The mean nearest-neighbour distance of Si4Ge5Sn (Cm) as a function of strain along [001] under uniaxial stress

This section reports on a search for the strain along [001] under uniaxial stress at which Si4Ge5Sn (Cm) attains a mean nearest-neighbour distance of 2.4251 Å, with a tolerance of 0.0005 Å. All runs use PET-OMAD-S in UPET. The runs are restricted to 0, +0.8, +1.6 and +2.4 %, and no other settings are available.

The initial run was made at +0.8 % and produced 2.4201 Å. It is established that stretching a crystal usually moves its atoms apart. Given that the value so far is too low, the next setting to examine is +2.4 %, and its result is 2.4252 Å. The search is therefore complete, having required two runs in total. An interpolation between the runs indicates that a value of exactly 2.4251 Å corresponds to roughly +2.369 %.